Objective: an elastic constant C44 of 45.5 GPa ± 4.0 GPa among 17 crystals that contain nitrogen. Method: MACE-MPA-0 in MACE, one candidate per run.

Starting point: formation energy per candidate, from earlier calculations.

| candidate | formation energy (eV/atom) |
|---|---|
| Ti3Nb3C2N4 (P3m1) | -1.17 |
| AlIn4N5 (R3m) | -0.18 |
| Nb2MoCN2 (P-6m2) | -0.55 |
| TiTaWN3 (P-6) | -0.88 |
| LuMgNO (P4/mmm) | -2.30 |
| CrMoCN (P3m1) | -0.21 |
| In5BN6 (R3) | 0.04 |
| Ge3Sn3N8 (P-6) | 0.09 |
| Al5GaP3N3 (P3m1) | -0.76 |
| ScTaNO (P-6m2) | -2.11 |
| VBeN2 (P6_3/mmc) | -0.72 |
| Ta3CrN4 (R-3m) | -0.82 |
| ZrNbCrN3 (P3m1) | -1.02 |
| HfNbCrN3 (P3m1) | -1.08 |
| InBN2 (R3m) | 0.14 |
| MgSnN2 (I-42d) | -0.39 |
| YScInN3 (I4mm) | -1.09 |

Among crystals that contain nitrogen, a higher formation energy has mostly gone with a lower elastic constant C44 in earlier results, and the search uses this to choose the next candidate.

Run 1: TiTaWN3, 93.2 GPa. The result is too high. AlIn4N5, with a higher formation energy (-0.18 eV/atom), follows and gives 44.3 GPa. The search ends here with this crystal. Total: two runs.